It is to be determined at which biaxial strain in the (100) plane the maximum zone-centre phonon frequency without LO shift of Mg2ZnCdO4 (P4/mmm) is 558.0 cm⁻¹, with a tolerance of 2.0 cm⁻¹. PW91 calculations in SIESTA are used for this. The runs are limited to -1.5, -1, -0.5 and 0 %, and no other settings can be calculated.

A first run was made at 0 %, giving 549.2 cm⁻¹. As the value from the first run, made at the edge of the available settings, was too low, only settings on one side are left to be considered. The run with −0.5 % gives 559.0 cm⁻¹. The tolerance is met, so the search is ended here. By interpolation between the runs, a value of exactly 558.0 cm⁻¹ is expected at about −0.449 %.